## SnC (zinc blende): the share of Sn replaced by Si required for a prescribed density

To determine at which share of Sn replaced by Si the density of SnC (zinc blende) comes to 5.425 g/cm³ (within 0.200 g/cm³), we performed a series of r2SCAN calculations with GPAW 26.7.0. Runs can be carried out only at 0, 25, 50, 75 and 100 %, with no intermediate settings.

We began at 0 %, which yields 6.790 g/cm³.

With the first run placed at one end of the range of settings and its result too high, all remaining candidates lie on a single side. Among them, 25 % comes next, and it gives 6.241 g/cm³.

Moving in the same direction to 75 %, since the last step had not gone far enough, we find 4.484 g/cm³.

The linear estimate based on the last two runs is about 48 %, and the closest setting that can be used, 50 %, gives 5.483 g/cm³.

This value is within the tolerance, so the search ends after four runs.